At what biaxial strain in its plane does BiSbTe3 (single layer) have a film height of 7.407 Å, within 0.007 Å? This is determined by calculation, using PBEsol in VASP 6.6.1. Only the settings -1, -0.5, 0, +0.5 and +1 % are available for calculation.

The first run, at −1 %, gives 7.515 Å. Because the first setting was at the edge of the range and its value was too high, the remaining settings all lie in one direction. −0.5 % follows and returns 7.478 Å. A straight line through the last two runs suggests +0.46 %. The nearest setting that can be used is +0.5 %, giving 7.405 Å. This meets the target of 7.407 Å within tolerance. The search is complete after three runs.

The runs described above are listed below in the order in which they were carried out.

```
strain (%)  height (Å)
−1               7.515
−0.5             7.478
0.5              7.405
```